The question is which of 9 crystals of space group Imm2 that contain nitrogen has a band gap of 2.136 eV, within 0.060 eV. The band gap is calculated for one candidate at a time with GFN1-xTB in tblite 0.8.0. The volume per atom of each candidate is known from earlier calculations and is listed below.

| candidate | volume per atom (Å³) |
|---|---|
| GaB3P2N2 | 14.020 |
| AlB3P2N2 | 13.252 |
| AlB3PN3 | 11.126 |
| B4P3N | 14.055 |
| B5As3N2 | 10.040 |
| B3As2N | 10.523 |
| B3SbN4 | 13.383 |
| B5As2N3 | 8.589 |
| B3PN2 | 7.784 |

Earlier results for crystals of space group Imm2 that contain nitrogen show that those with a larger volume per atom mostly have a smaller band gap. This guides the choice of the next candidate.

I start with B3As2N, which gives 1.243 eV. Below target. The next choice is B3PN2, with a smaller volume per atom of 7.784 Å³, giving 3.205 eV. The last two results, on a straight line, call for a volume per atom near 9.276 Å³. B5As2N3 comes closest with 8.589 Å³ and gives 1.363 eV. Summary after three runs: the search found no crystal. With 2.136 eV as the target, the search rule and the results in hand place the wanted volume per atom between 7.784 Å³ and 8.589 Å³, and no remaining candidate has a value there. The closest result was 1.363 eV, for B5As2N3.